We search 9 crystals that contain titanium for a Young's modulus of 266 GPa, within 8 GPa, calculating one candidate at a time with PET-OMAD-S in UPET 0.3.1. Known from earlier work, the formation energy of each candidate is shown below.

```
candidate             formation energy (eV/atom)
TiTa5Si3C3 (Cm)                           −0.465
HfTiSi2Ge2 (F222)                         −0.548
Hf4TiTaNb2Si8 (Cmmm)                      −0.469
Ti2NbRu3 (P4/mmm)                         −0.564
HfTi4N5 (R-3m)                            −1.941
Hf3TiC4 (Pmmm)                            −0.953
Ti3NbN4 (Cmmm)                            −1.769
Ti2NbN3 (I4/mmm)                          −1.694
Ti2Ru3Mo (P4/mmm)                         −0.419
```

The choice of candidate follows a pattern seen earlier for crystals that contain titanium. Where the formation energy is higher, the Young's modulus is mostly lower. We begin with Ti2NbN3. Its Young's modulus comes out as 368 GPa. This is too high, so a crystal with a higher formation energy is next: Hf3TiC4, with −0.953 eV/atom. It gives 395 GPa. The result for Hf3TiC4 moved away from the target, against the rule of thumb. So the formation energy is not all that counts, and the search continues. Since the value exceeds the target, Ti2Ru3Mo follows, with a higher formation energy of −0.419 eV/atom. It yields 266 GPa. The search stops here, since this crystal meets the requirement. It took three runs.